Finding the biaxial strain in the (001) plane for a target band gap in Sr2HfTiO6 (Amm2)

The question is at which biaxial strain in the (001) plane the band gap of Sr2HfTiO6 (Amm2) reaches 2.70 eV, within 0.01 eV. Calculations with PBE in VASP 6.6.1 answer it. We can run calculations at the following settings only: -2, -1, 0, +1 and +2 %.

We begin with a run at 0 %. This gives 2.76 eV. The result is above the target. A single run gives no direction. So a second run follows at -2 %, and it gives 2.89 eV. By a linear estimate, the target lies at about +0.9 %. We take the nearest available setting, +1 %. The result is 2.70 eV. The result lies within the tolerance. The search took three runs in total.